### Tuning the in-plane stress of Mo2Se3S (P-3m1) by biaxial strain in the (0001) plane

This study addressed the biaxial strain in the (0001) plane required for an in-plane stress of 3.650 GPa in Mo2Se3S (P-3m1), within 0.400 GPa. The in-plane stress was calculated with PBE+D3(BJ) using VASP. Only the settings -1.6, -0.8, +0.8 and +1.6 % were available for the calculations.

We started at +0.8 % and obtained 1.824 GPa. The next step followed from the fact that more stretching needs more tensile stress. Given that the value so far was too low, +1.6 % was evaluated and produced 3.544 GPa. With this value within the tolerance, the search ended.